The aim here is an electron affinity of 2.370 eV for AlN (wurtzite), to within 0.009 eV, by adjusting the thickness of a film with (10-10) faces. Each trial is a calculation with BLYP in SIESTA. Before these calculations, each structure was relaxed with another method, r2SCAN. Only the following settings can be computed: 8.1, 10.8, 13.6 and 16.3 Å.

At 10.8 Å, the starting point, the result is 2.430 eV. The value is above the target, but from one run we cannot yet tell which way the setting should change. A second run at 16.3 Å gives 2.338 eV. The target is now enclosed by the results at 10.8 Å and 16.3 Å. The next step is 13.6 Å, between them, which yields 2.370 eV. The target of 2.370 eV has now been reached closely enough, and the search finishes after three runs.